**Search over biaxial strain in the (001) plane for a given effective hole mass of NaF (rock salt)**

The aim of this series of runs is to find the biaxial strain in the (001) plane at which the effective hole mass of NaF (rock salt) reaches 2.316 mₑ, within 0.004 mₑ. Each run is a PBEsol calculation in Quantum ESPRESSO 7.5. Because runs are possible only at -1.6, -0.8, 0, +0.8 and +1.6 %, any setting outside this list lies beyond what the data set can address.

Starting at 0 %, the value obtained is 2.350 mₑ. Being too high, this first value calls for a second run to find the direction. At -0.8 % the result is 2.347 mₑ. That step moved toward the target without reaching it. Going further in the same direction, the run at -1.6 % gives 2.316 mₑ. As this lies within the tolerance of the target, the search ended at this point.